I searched for the pressure at which the volume per atom of CuScO2 (R-3m) is 12.34 Å³, give or take 0.03 Å³, using PBEsol in Quantum ESPRESSO 7.5. For the setting itself, the options are limited to 0, 2.5, 5 and 7.5 GPa.

Starting at 0 GPa, the calculation gave 12.54 Å³.

With the current value too high, and given that pressure lowers the volume per atom, the sensible next step was 5 GPa. It produced 12.13 Å³.

From a linear estimate through the last two runs, the target should be at about 2.4 GPa. At 2.5 GPa, the nearest available setting, the result was 12.33 Å³.

That was close enough, so the search ended after three runs.